Screening films with (010) faces that contain sulfur for one particular work function

Here are 8 films with (010) faces that contain sulfur. We want one whose work function comes to 5.0 eV, within 0.1 eV. Candidates are calculated one after another with PBEsol in Quantum ESPRESSO. The following table shows the mean nearest-neighbour distance of each candidate. These values come from earlier calculations.

```
candidate         crystal structure                     film  mean nearest-neighbour distance (Å)
Ir3Ru3S2O10(010)                  –   10 Å, S at the surface                                1.966
CuAsS(010)                     Pnma                    7.5 Å                                2.231
NbVS4(010)                     Cmmm                    8.3 Å                                2.278
HfTiV2S4(010)                     –  12 Å, Hf at the surface                                2.355
Pb6Te3Se2S(010)                C2/m                    6.6 Å                                2.981
TiVS2(010)                   Pmc2_1                    5.8 Å                                2.298
Cu2SnS3(010)                     Cc                   11.4 Å                                2.276
InS(010)                       Pnnm                    5.3 Å                                2.640
```

In earlier results for films with (010) faces that contain sulfur, those with a larger mean nearest-neighbour distance mostly had a smaller work function. This rule shapes which candidate comes next.

The first candidate is InS(010). Its work function comes out at 4.5 eV.

The result is too low. The next pick is HfTiV2S4(010), with a smaller mean nearest-neighbour distance of 2.355 Å. It returns 3.6 eV.

The result for HfTiV2S4(010) moved away from the target, against the rule of thumb. So the mean nearest-neighbour distance is not all that counts. The search goes on. To bring the value up, we pick Ir3Ru3S2O10(010), whose mean nearest-neighbour distance of 1.966 Å is smaller. This yields 5.3 eV.

The result is too high. The next pick is CuAsS(010), with a larger mean nearest-neighbour distance of 2.231 Å. It returns 5.0 eV.

That result is close enough to the target of 5.0 eV. The search ends with this crystal.